How the biaxial strain in the (001) plane was adjusted to set the band gap of HfSnO4 (Cmmm)

We searched for the biaxial strain in the (001) plane at which HfSnO4 (Cmmm) had a band gap of 3.87 eV, allowing a deviation of 0.01 eV. All runs used G0W0@PBE in VASP. The structures used here came from an earlier relaxation with PBEsol. We could only run calculations at -1, -0.5, 0, +0.5 and +1 %, so we limited the search to these settings.

We began with a run at 0 %, which gave 3.92 eV.
Too high. One run did not tell us the direction, so we made a second one at -1 % and got 4.05 eV.
A linear estimate from the last two runs put the target near +0.38 %. We used +0.5 %, the closest setting we could take, and obtained 3.87 eV.
This was within the tolerance, so the search stopped here.